On the pressure at which TaNbO5 (Cmcm) attains a set band gap

Target: a band gap of 1.811 eV for TaNbO5 (Cmcm), within 0.040 eV, reached by adjusting the pressure. Each run is an rSCAN calculation in VASP 6.6.1. No settings other than 0, 2, 4 and 8 GPa are available for runs.

At 0 GPa, the first result is 1.729 eV. The result from the first run, made at one end of the settings, is too low. The search is thus confined to one side, and 4 GPa follows. The value obtained is 2.015 eV. A straight line through the last two runs reaches the target at about 1.1 GPa. The nearest available setting, 2 GPa, gives 1.820 eV. The target is reached within the tolerance, and the search is stopped.